**Determination of the strain along [11-20] under uniaxial stress yielding a specified uniaxial stress for GaN (wurtzite)**

For GaN (wurtzite), the strain along [11-20] under uniaxial stress that brings the uniaxial stress to 2.838 GPa within 0.300 GPa was sought through calculations with PET-OMat-S+D3(BJ) in UPET. Runs are restricted to the settings -1, -0.5, +0.5 and +1 %.

The calculation at +0.5 %, the first of the series, gave 1.511 GPa. Because more stretching needs more tensile stress, a value that is too low indicates on which side the next setting should lie. Accordingly, +1 % was tried, with a result of 2.952 GPa. With this, the target was reached to within the tolerance after two runs in total. Exactly 2.838 GPa would be obtained at about +0.960 %, according to interpolation between the runs.